Search over biaxial strain in the (0001) plane for a chosen density of ScSbTe2Se (R3m)

Calculations with LDA in SIESTA are used to find the biaxial strain in the (0001) plane at which ScSbTe2Se (R3m) has a density of 6.18 g/cm³, within 0.01 g/cm³. Calculations can be performed at -3, -2, -1 and 0 % only.

The first run, at 0 %, gives 6.03 g/cm³. The result is too low, and because stretching a crystal usually lowers its density, the search moves to -1 %. This run gives 6.11 g/cm³. The linear estimate from the last two runs is about -1.9 %. The run at -2 %, the closest available setting, gives 6.18 g/cm³. That lies within the tolerance, which ends the search.